For AlGa2SbAs2 (I-4m2), the biaxial strain in the (001) plane is to be found at which the volume per atom equals 24.53 Å³ to within 0.02 Å³. The question is answered by calculations with PBEsol, using VASP. No settings other than -0.5, 0, +0.5 and +1 % were considered in the calculations.

The search is started at 0 %, where 24.65 Å³ is obtained. The next run used −0.5 %, which gave 24.53 Å³. This setting was chosen on the side indicated by physics, since stretching a crystal usually gives it more volume and the preceding value was too high. This value lies within the tolerance, so the search was concluded after two runs.